## A crystal with a set change in volume per atom among point defects in crystals that contain sulfur

Which of 16 point defects in crystals that contain sulfur has a change in volume per atom of -1.899 %, within 0.200 %? Change in volume per atom is calculated one candidate at a time with SevenNet-0 in SevenNet. The table gives the distance to the site's neighbours of each candidate, taken from earlier calculations.

| candidate | crystal structure | defect | mean distance to neighbours (Å) |
|---|---|---|---|
| AlAgS2 | P3m1 | Sc-doped, cell of 36 atoms | 2.5810 |
| Cd4HgS5 | R3m | Cl-doped, cell of 30 atoms | 2.8719 |
| Re3MoTe4S4 | R3m | Bi-doped, cell of 48 atoms | 2.8018 |
| MgCdS2 | R-3m | Al-doped, cell of 28 atoms | 2.4980 |
| AlGaCu2S4 | I-4 | Ge-doped, cell of 32 atoms | 2.3653 |
| Al4SeC2S | I-4 | Sb-doped, cell of 64 atoms | 2.6451 |
| BaZrS3 | Pnma | 25% Bi | 2.7495 |
| Na2LiSc3S6 | P2/m | Sb-doped, cell of 24 atoms | 2.7959 |
| Zn4SeS3 | P3m1 | 16.7% As | 2.4048 |
| BaAl2Se2S2 | Cccm | O-doped, cell of 28 atoms | 1.7753 |
| ZnCd5SeS5 | P3m1 | Cu-doped, cell of 48 atoms | 2.3588 |
| Co2NiS4 | spinel | 6.25% As | 2.3696 |
| Pb2SeS | R-3m | Sb-doped, cell of 28 atoms | 3.1397 |
| Mg2AlAgS4 | I-42m | Ca-doped, cell of 64 atoms | 2.6738 |
| FeCu2GeS4 | I-42m | Nb-doped, cell of 32 atoms | 2.3481 |
| SrS2 | I4/mcm | Br-doped, cell of 24 atoms | 2.7382 |

The choice is guided by earlier results for point defects in crystals that contain sulfur: where the distance to the site's neighbours is larger, the change in volume per atom is mostly larger.

Run 1 is Sb-doped Na2LiSc3S6, with change in volume per atom at 3.355 %.

To bring the result down, O-doped BaAl2Se2S2 was tried, having a smaller distance to the site's neighbours of 1.7753 Å. It gives -1.863 %.

It is within tolerance, so this is the crystal sought.